**Finding, among crystals that contain bismuth, a crystal that meets a required elastic constant C33**

The question here is which of 12 crystals that contain bismuth has an elastic constant C33 of 129 GPa, within 7 GPa. The elastic constant C33 is calculated with PET-OMat-S in UPET, for one candidate at a time. The table below gives the mean nearest-neighbour distance of every candidate, taken from earlier calculations.

| candidate | structure | mean nearest-neighbour distance (Å) |
|---|---|---|
| Nb2BiAsS4 | P-3m1 | 2.55 |
| Cr2BiPO6 | R3 | 1.83 |
| AgAu2Bi | P-6m2 | 2.81 |
| Ru4BiP | P4mm | 2.39 |
| K3In3Bi2 | P-6m2 | 3.37 |
| InFeBi2O6 | R3 | 2.12 |
| LaPb2BiO6 | R-3 | 2.27 |
| GeBi2Te2Se2 | R-3m | 2.96 |
| Na3Bi | P6_3/mmc | 3.21 |
| Ba2VBiO6 | P4/mmm | 2.20 |
| Ba2Pd4Bi3P | P4mm | 2.84 |
| LaBiS3 | P3m1 | 2.83 |

Earlier results for crystals that contain bismuth show that those with a larger mean nearest-neighbour distance mostly have a lower elastic constant C33. This guides the choice among the candidates. A first calculation, for Ba2Pd4Bi3P, gives 58 GPa. Since the result falls short of the target, we turn to a smaller mean nearest-neighbour distance and take LaPb2BiO6, with 2.27 Å, which gives 101 GPa. The last two results, read as a straight line, place the target at a mean nearest-neighbour distance of about 1.90 Å. This points to Cr2BiPO6, the nearest of the remaining candidates at 1.83 Å, which gives 148 GPa. Joining the last two results by a straight line suggests a mean nearest-neighbour distance of about 2.01 Å for the target. Among the crystals not yet calculated, InFeBi2O6, with 2.12 Å, lies nearest, and its result is 126 GPa. The value lies within the tolerance, so this is the crystal the search was meant to find.